Among 13 crystals of space group I-42m I want to find one with an elastic constant C11 of 62 GPa, within 7 GPa. The elastic constant C11 is computed with PET-OMat-S in UPET 0.3.1 for one candidate after another.

Earlier calculations give me the volume per atom for each candidate, as follows.

```
candidate	volume per atom (Å³)
BeAl2SiN4	9.59
Cu2HgGeTe4	29.56
AlCd2AgO4	14.94
HfZnGa2N4	12.73
AlAgHg2S4	24.20
InCd2CuS4	23.84
In2CdSnP4	26.33
Al4As3P	22.84
BeAl2SiAs4	21.47
Li3VO4	10.96
Li3BiO4	12.48
Li3PO4	9.88
CaBe3O4	8.98
```

Within crystals of space group I-42m, earlier results point to a trend: the volume per atom and the elastic constant C11 mostly move in opposite directions. I choose the next candidate with this in mind.

1. My first choice is AlCd2AgO4, with a result of 127 GPa.
2. The result is too high. The next candidate should have a larger volume per atom, so I take BeAl2SiAs4, with 21.47 Å³, and obtain 113 GPa.
3. Since the value lies above the target, I choose a crystal with a larger volume per atom. This is In2CdSnP4 (26.33 Å³), which gives 85 GPa.
4. That is too high, so I turn to a crystal with a larger volume per atom: Cu2HgGeTe4, at 29.56 Å³. It gives 62 GPa.

This is close enough to the target of 62 GPa, so I stop here with this crystal after four runs.